Matching a target density within a set of crystals of space group I4/mmm that contain gold

Calculations with r2SCAN in the unnamed plane-wave code, performed for one candidate at a time, were used to find which of 13 crystals of space group I4/mmm that contain gold has a density of 12.485 g/cm³, within 0.300 g/cm³.

Each candidate's mean atomic mass, known in advance, appears in the table below.

```
candidate,mean atomic mass (u)
AuPt2,196
Nb2Au3,155
Ba3Au2O6,82
InCuAu2,143
Au,197
Hf2Au,185
InAu4Sn2Sb,158
Au3Pd,174
Ag3Au,130
Ag8Au,118
Cu2AgAu,108
NbAu2,162
NiAuSn,125
```

Guided by earlier results for crystals of space group I4/mmm that contain gold, candidates were chosen on the basis that a higher mean atomic mass mostly goes with a higher density among them.

For Au, the first candidate, the calculated density is 18.652 g/cm³. With the value above the target, we turned to NiAuSn, whose mean atomic mass is lower at 125 u, giving 12.004 g/cm³. From the last two results, a straight line meets the target at a mean atomic mass of roughly 130 u. Among those left, Ag3Au is nearest with 130 u, and its result is 12.474 g/cm³. No other candidates were needed, because this crystal meets the target of 12.485 g/cm³ within the tolerance.